I am looking for a crystal among 12 crystals of three elements whose transverse speed of sound is 2.85 km/s, within 0.09 km/s. Each candidate is calculated in turn with SevenNet-l3i5 in SevenNet.

The mean nearest-neighbour distance of each candidate is known from earlier calculations and is listed below.

| candidate | mean nearest-neighbour distance (Å) |
|---|---|
| Pb7Se2S5 (C2/m) | 3.01 |
| Ce2SnO6 (P-3m1) | 2.28 |
| ScTaO4 (Pc) | 1.99 |
| Hf2CO (R-3m) | 2.29 |
| NbGaO4 (P2_1/c) | 2.03 |
| Ag3Au5Sn8 (C2/m) | 2.87 |
| TaMoC2 (P-6m2) | 2.23 |
| CrW7N8 (P3m1) | 2.13 |
| ZrZnP (P-62m) | 2.61 |
| MnCoB8 (P2/m) | 1.78 |
| Pd3Bi2Se2 (R-3m) | 2.65 |
| AlGaCo (half-Heusler) | 2.45 |

For crystals of three elements, those whose mean nearest-neighbour distance is larger have mostly had a transverse speed of sound that is lower, according to earlier results. That guides which candidate comes next.

1. First candidate: AlGaCo, with a transverse speed of sound of 2.18 km/s.
2. Too low, so I pick TaMoC2, whose mean nearest-neighbour distance is smaller at 2.23 Å. Its result is 3.68 km/s.
3. A straight line through the last two results puts the target at a mean nearest-neighbour distance of about 2.35 Å. Of those left, Hf2CO comes nearest (2.29 Å). It gives 2.41 km/s.
4. That is too low, so the next candidate should have a smaller mean nearest-neighbour distance: Ce2SnO6, with 2.28 Å. It gives 2.89 km/s.

With this, the crystal that meets the target of 2.85 km/s is found, and the search ends.